The task is to find, among 10 crystals of two elements, one with a minimum direct gap of 5.09 eV to within 0.30 eV. I run HSE06 in Quantum ESPRESSO 7.5 for one candidate after another. For the structures, I used the result of a relaxation with r2SCAN done before these runs.

For every candidate, the mean atomic mass is known in advance and given below.

| candidate | structure | mean atomic mass (u) |
|---|---|---|
| P3N5 | Imm2 | 20.37 |
| SiO2 | P6_222 | 20.03 |
| RbAu | CsCl type | 141.22 |
| WSi2 | P6_222 | 80.00 |
| BeO | zinc blende | 12.51 |
| BaO | P6_3/mmc | 76.66 |
| CsF | rock salt | 75.95 |
| CaF2 | Pnma | 26.02 |
| HgS | wurtzite | 116.33 |
| PtO2 | Pnnm | 75.69 |

For crystals of two elements, earlier results link a higher mean atomic mass to a lower value of minimum direct gap in most cases. I pick candidates with this in mind.

First I calculate HgS and get 0.29 eV. Below the target. A crystal with a lower mean atomic mass comes next, PtO2 with 75.69 u, giving 2.32 eV. From the last two results, a linear estimate puts the target at a mean atomic mass of about 20.24 u. Among the remaining crystals, P3N5 is closest with 20.37 u. It gives 4.89 eV. That matches the target of 5.09 eV within the tolerance, and I stop after three runs.